We want to know at what share of Se replaced by Te the density of ZnCdSe2 (R3m) comes to 5.742 g/cm³, give or take 0.010 g/cm³. To find out, we run LDA in SIESTA 5.4.2. Runs can only be done at the following settings: 0, 25, 50, 75 and 100 %.

Our starting point is 0 %, with a result of 5.575 g/cm³. The first run, at the outermost setting, gave a value that is too low. With that, the search can only move in one direction. Next comes 25 %, with a result of 5.662 g/cm³. A linear estimate from the last two runs points to about 48 %. We take 50 %, the closest available setting, and get 5.741 g/cm³. That falls within the tolerance, so the search is finished.